The question: at which strain along [001] under uniaxial stress does the volume per atom of CdAuSb (half-Heusler) reach 24.83 Å³, within 0.01 Å³? We answer it with PBE calculations in VASP. The available settings are -1.2, 0, +1.2 and +2.4 %. No other values can be run.

We start at 0 %. The result is 24.78 Å³. We try +1.2 % next, because the value is too low and stretching a crystal usually gives it more volume. The run gives 24.83 Å³. That is close enough to 24.83 Å³. We stop here.